Finding the biaxial strain in the (100) plane at which WMoSe2S2 (Cm) reaches a target volume per atom

Using GFN1-xTB in tblite, we search for the biaxial strain in the (100) plane at which the volume per atom of WMoSe2S2 (Cm) equals 18.03 Å³ within 0.03 Å³. You can only run the calculation at the following settings: -1, -0.5, 0, +0.5 and +1 %.

Starting at 0 %, we obtain 18.20 Å³.

We move to -0.5 %, since the value so far is too high and stretching a crystal usually gives it more volume. This run gives 18.04 Å³.

The target is reached at -0.5 %, with 18.04 Å³. In total, two runs were made.